We searched 14 crystals with the cubic perovskite structure for a Young's modulus of 235.15 GPa within 7.00 GPa, calculating one candidate at a time with PET-MAD-S 1.6 in UPET.

From earlier calculations, the candidates have the following mean nearest-neighbour distances:

```
candidate  mean nearest-neighbour distance (Å)
SrZrO3                                   2.243
AgWO3                                    2.107
KTaO3                                    2.162
KTaS3                                    2.621
CsHgF3                                   2.483
KMgF3                                    2.152
CsSrF3                                   2.579
MgAgF3                                   2.115
KTaSe3                                   2.751
GeSnO3                                   2.174
TlPbI3                                   3.390
MoPbO3                                   2.160
PbZrO3                                   2.251
SnPbO3                                   2.209
```

The choice is guided by earlier results for crystals with the cubic perovskite structure: where the mean nearest-neighbour distance is larger, the Young's modulus is mostly lower.

1. We start with MgAgF3, which gives 112.42 GPa.
2. Too low. Next is AgWO3, with the smaller mean nearest-neighbour distance of 2.107 Å, giving 234.72 GPa.

This lies close enough to the target of 235.15 GPa, which makes this crystal the answer.